Selecting from crystals of three elements a crystal of given volume per atom

Which of 15 crystals of three elements attains a volume per atom of 18.353 Å³, within a tolerance of 0.700 Å³? Candidates are calculated in turn, at the r2SCAN+rVV10 level in VASP 6.6.1.

Each candidate's mean atomic mass is known from the outset and appears in the table that follows.

| candidate | mean atomic mass (u) |
|---|---|
| NiPtSi2 (P4mm) | 77.5 |
| TaCoSi (half-Heusler) | 89.3 |
| B2PN (Pm) | 16.7 |
| In2IN (P-6m2) | 92.6 |
| HfTaNi6 (P-6m2) | 88.9 |
| ReTeS (P6_3mc) | 115.3 |
| TiCu4Ru (F-43m) | 67.2 |
| KLaTe2 (R-3m) | 108.3 |
| GaAlN2 (P-4m2) | 31.2 |
| Be4SeS3 (P-43m) | 26.4 |
| Ni7PtSi8 (Cm) | 51.9 |
| TaSbO5 (I4mm) | 54.7 |
| ReMo3Se8 (Imm2) | 92.2 |
| Ge2TeSe (P4/mmm) | 88.0 |
| TiSi2C3 (P3m1) | 23.3 |

Among crystals of three elements, a higher mean atomic mass has generally gone together with a larger volume per atom in earlier results. The search makes use of this.

The first candidate is TiSi2C3, whose volume per atom comes out at 10.634 Å³.

The value lies below the target, and TaSbO5, whose mean atomic mass of 54.7 u is higher, is tried next. The result is 18.337 Å³.

The target of 18.353 Å³ is matched to within the tolerance, and the search among the crystals stops here.